I want the pressure at which the mean nearest-neighbour distance of Cu6PtIr3 (P-6m2) reaches 2.538 Å, within 0.002 Å. I calculate it with PBE+D3(BJ)-ATM in the unnamed plane-wave code. Only 0, 2, 4, 6 and 8 GPa can be computed, so I stay with those.

Starting point 0 GPa. Result: 2.573 Å. I need to correct a value that is too high. Given that pressure usually brings the atoms closer together, the setting to try is 4 GPa. It yields 2.554 Å.

A linear estimate gives about 7.4 GPa. I take 8 GPa, the nearest setting, and get 2.537 Å. This result is within the tolerance, so no further runs are needed.